Among 10 crystals that contain tantalum, which one has a formation energy of -1.08 eV/atom (within 0.04 eV/atom)? We compute candidates singly with PBEsol in GPAW. The table below lists the known mean atomic mass of each candidate.

\begin{tabular}{lr}
\hline
candidate & mean atomic mass (u) \\
\hline
Ti2TaAl12Mo (P4/mmm) & 43.5 \\
TaV2BiO10 (P4) & 46.6 \\
TaNb4Ru5 (P2/m) & 105.8 \\
Ta3Nb (Fm-3m) & 158.9 \\
TaV2N3 (P-3m1) & 54.1 \\
Ta2Al12WMo (Pmmm) & 60.3 \\
Ta2NbWGe8 (Pmmm) & 101.6 \\
Ta5NbC3N3 (Imm2) & 89.6 \\
TiTaSi (half-Heusler) & 85.6 \\
TaNbS5 (I4mm) & 62.0 \\
\hline
\end{tabular}

To choose candidates, we use a trend from earlier results: among crystals that contain tantalum, a higher mean atomic mass mostly comes with a higher formation energy. We start with TaV2BiO10, which gives -2.01 eV/atom. We need a higher mean atomic mass and take TiTaSi, with 85.6 u. It returns 0.67 eV/atom. A straight line through the last two results places the target at a mean atomic mass of about 60.1 u. Among the remaining candidates, Ta2Al12WMo comes nearest, with 60.3 u, and gives -0.25 eV/atom. The value lies above the target, so the next candidate has a lower mean atomic mass: TaV2N3 at 54.1 u, giving -1.08 eV/atom. This meets the target -1.08 eV/atom, so this crystal is the one we look for. The search ends after four runs.